Using UPET at the PET-MAD-S 1.6 level, we searched for the biaxial strain in the (001) plane giving NbCo2 (cubic Laves) a volume per atom of 12.467 Å³, within 0.020 Å³. We can carry out calculations at -2, -1, 0, +1 and +2 %, and at no other settings.

At 0 % the result is 12.358 Å³. At this stage the value is too low. Given that stretching a crystal usually gives it more volume, the next setting is +2 %, at 12.592 Å³. Linearly, the target should lie near +0.9 %. The closest setting available is +1 %, and it gives 12.476 Å³. Close enough to 12.467 Å³, so the search is complete.

The table below summarises each run in turn, in the order carried out.

\begin{tabular}{lr}
\hline
strain (\%) & volume per atom (Å³) \\
\hline
0 & 12.358 \\
2 & 12.592 \\
1 & 12.476 \\
\hline
\end{tabular}